Among 9 films that contain scandium, one with a density of states near the Fermi level of 0.17 states/eV per atom to within 0.04 states/eV per atom is sought. Candidates are calculated one after another, using LDA in CP2K 2026.2.

The candidates and their mean nearest-neighbour distance, known from earlier calculations, are as follows.

```
candidate      crystal structure                    film  mean nearest-neighbour distance (Å)
ScZr2(111)                     –  8 Å, Zr at the surface                                 3.06
ScS(110)                       –  9 Å, Sc at the surface                                 2.49
La2Sc3S5(110)                  –  9 Å, La at the surface                                 2.56
Sc3Pb2S5(110)                  –  9 Å, Pb at the surface                                 2.58
YSc2Cu3(110)                   –  7 Å, Sc at the surface                                 2.72
ScBSe3(100)                I-4m2                   7.2 Å                                 2.19
ScTiN2(010)                 Pmmn                   8.8 Å                                 2.07
ScCo2Sn3(101)                  –  8 Å, Sc at the surface                                 2.53
Sc3In2S5(110)                  –  9 Å, In at the surface                                 2.56
```

Within films that contain scandium, earlier results associate a larger mean nearest-neighbour distance mostly with a higher density of states near the Fermi level, which guides the choice.

The search begins with ScCo2Sn3(101), which gives 0.77 states/eV per atom. Since the value exceeds the target, the search moves to a smaller mean nearest-neighbour distance and takes ScBSe3(100) (2.19 Å). Its result is 0.15 states/eV per atom. With this result the target of 0.17 states/eV per atom is met within the tolerance, and the search among the crystals ends here.